For Pt2Si (I4/mmm), the share of Pt replaced by Zn was sought at which the calculated lattice parameter c equals 5.969 Å within 0.005 Å. All runs used PBEsol in the unnamed plane-wave code. Runs are restricted to 0, 3.12, 6.25 and 12.5 %.

Starting at 0 %, the calculation yields 5.947 Å. At the outermost setting the value already fell short of the target, which leaves settings on one side only. Of these, 3.12 % is run next, with a result of 5.971 Å. The result meets the target of 5.969 Å within the tolerance, which ends the search.